Which pressure gives Nb5Mn5Si6 (P31m) a lattice parameter a of 7.1989 Å, within 0.0050 Å? Calculations with PET-OMat-S in UPET settle this. Only 0, 2, 4 and 6 GPa are available as settings for the runs.

The first run, at 0 GPa, gives 7.2666 Å.

With the value too high, we turn to 4 GPa, because pressure usually shortens the lattice parameters. This run gives 7.2091 Å.

The last step goes the right way but not far enough, so we continue to 6 GPa. It gives 7.1817 Å.

The search ends without a match. The neighbouring settings 4 GPa and 6 GPa bracket 7.1989 Å, yet both results miss the tolerance. 4 GPa comes closest at 7.2091 Å, and linear interpolation between the two puts the target at about 4.7 GPa.